Picking out a crystal of wanted density from crystals of two elements

We search 13 crystals of two elements for one with a density of 10.4 g/cm³, within 0.3 g/cm³, computing candidates one by one with PBE in the unnamed plane-wave code. The table below lists the mean atomic mass of each candidate, which is already known.

```
candidate           mean atomic mass (u)
Mg3Mn (Cu3Au type)                    32
Ta2N (Pnnm)                          125
SiC (Cmc2_1)                          20
HfO2 (Pca2_1)                         70
RuC5 (P6/mmm)                         27
Si2Sn (P-3m1)                         58
RbSi6 (Im-3m)                         36
Al4Ni (P4/nmm)                        33
Zr4W (Pm-3m)                         110
NiSi (Pmmn)                           43
LuH4 (Im-3m)                          36
Ru2C (Pnnm)                           71
LiMo3 (I4/mmm)                        74
```

Among crystals of two elements, a higher mean atomic mass has mostly gone with a higher density in earlier results, and the search uses this as a guide.

1. We start with SiC, which gives 3.2 g/cm³.
2. With the result too low, we turn to Ru2C, which has a higher mean atomic mass (71 u). Result: 10.3 g/cm³.

The search is therefore over: this crystal meets 10.4 g/cm³.